Out of 11 crystals of space group C2/m, I wanted one whose formation energy came to −2.662 eV/atom within 0.090 eV/atom. I ran PBE calculations in Quantum ESPRESSO 7.5, one candidate after another.

I already had the mean atomic mass for all candidates:

```
candidate	mean atomic mass (u)
Sr2Zr2GaIr4	132.92
Mg4ZnS5	32.29
Li2ScBiS4	49.51
Y2Al2SiGe	55.42
Zr2GaSi3	56.07
Al4GeO8	23.73
Ba4TaGaO8	66.28
Ga4GeO8	36.89
MgBiSbSe4	95.85
NiCu5	62.74
Sc3AlN4	27.23
```

Among crystals of space group C2/m, earlier results showed mean atomic mass and formation energy mostly rising together: a higher mean atomic mass usually meant a higher formation energy. This guided the choice.

My first pick was Ga4GeO8, with a result of −1.759 eV/atom. The result was above the target, so the next candidate needed a lower mean atomic mass. I chose Al4GeO8 (23.73 u), which gave −2.666 eV/atom. Since that was close enough to −2.662 eV/atom, this crystal was the one sought.